The task was to set the pressure so that LuAl2BiO6 (P4/mmm) had a density of 8.82 g/cm³, within 0.02 g/cm³. Calculations with PBE in VASP answered it. Runs were possible only at 0, 2.5, 5, 7.5 and 10 GPa.

We started at 0 GPa. The result was 8.50 g/cm³. The current value was too low. The next step followed from the fact that pressure raises the density. We chose 5 GPa. It gave 8.71 g/cm³. Fitting a straight line to the last two points gave about 7.6 GPa. At 7.5 GPa, the nearest available setting, the value was 8.81 g/cm³. That met the tolerance. The search was over after three runs.

All runs described above are collected here, in the order in which they were done.

| pressure (GPa) | density (g/cm³) |
|---|---|
| 0 | 8.50 |
| 5 | 8.71 |
| 7.5 | 8.81 |